For Ge (diamond), we search for the volume per atom that brings the pressure to 9 GPa, accepting any result within 1 GPa. All runs use BLYP+D4 in VASP 6.6.1. Runs are available at 21.281, 22.186, 22.639, 23.092, 23.545 and 23.998 Å³ and at no other settings.

The search opens with a run at 22.639 Å³, which gives 3 GPa.

The value obtained so far is too low. Since a smaller volume means a higher pressure, the next run uses 21.281 Å³, which gives 8 GPa.

The result is close enough to the target of 9 GPa, and no further runs are needed.